For Sn2SeS3 (P3m1), we vary the biaxial strain in the (0001) plane and calculate the density with PBE+D3(BJ) in GPAW 26.7.0 until it meets 4.931 g/cm³, within 0.006 g/cm³. Only the settings -1, -0.5, 0, +0.5 and +1 % are available for runs.

Starting at 0 %, the calculation gives 4.904 g/cm³.

The value so far is too low. Since stretching a crystal usually lowers its density, the search moves to -1 %, which gives 4.965 g/cm³.

A straight line through the last two runs reaches the target at about -0.44 %. The nearest available setting is -0.5 %, which gives 4.934 g/cm³.

This value falls within the tolerance, and the search concludes.